A crystal with a set c-axis Drude plasma energy, sought among crystals of two elements

Using optB86b-vdW in VASP 6.6.1, we calculate the c-axis Drude plasma energy of one candidate after another from 8 crystals of two elements until one comes within 0.100 eV of 8.732 eV. The following table shows the Fermi velocity of the candidates, as found in earlier calculations.

| candidate | mean Fermi velocity (×10⁵ m/s) |
|---|---|
| NiCu (P4/mmm) | 2.92 |
| TaB2 (P6/mmm) | 8.72 |
| NbIr (P4/mmm) | 6.14 |
| AlNi (CsCl type) | 7.46 |
| ZnNi (P4/mmm) | 7.75 |
| CuIr (P4/mmm) | 3.29 |
| NiW (P4/mmm) | 4.21 |
| VB2 (P6/mmm) | 4.84 |

Since earlier results for crystals of two elements show the c-axis Drude plasma energy mostly to be higher when the Fermi velocity is higher, the candidates are chosen with this in mind.

Starting with CuIr, we obtain a c-axis Drude plasma energy of 5.946 eV.

Since the value falls short of the target, the next candidate should have a higher Fermi velocity. This is AlNi, at 7.46 ×10⁵ m/s, which yields 7.131 eV.

As the result lies below the target, the next choice is TaB2, with a higher Fermi velocity of 8.72 ×10⁵ m/s. It gives 9.130 eV.

Since the value exceeds the target, the next candidate should have a lower Fermi velocity. This is ZnNi, at 7.75 ×10⁵ m/s, which yields 7.813 eV.

This brings the search to a close after four runs. The target was 8.732 eV, and the results indicate that the wanted crystal should have a Fermi velocity between 7.75 ×10⁵ m/s and 8.72 ×10⁵ m/s. Since no untried candidate lies between these values, nothing further is computed. The best approach came from TaB2, at 9.130 eV.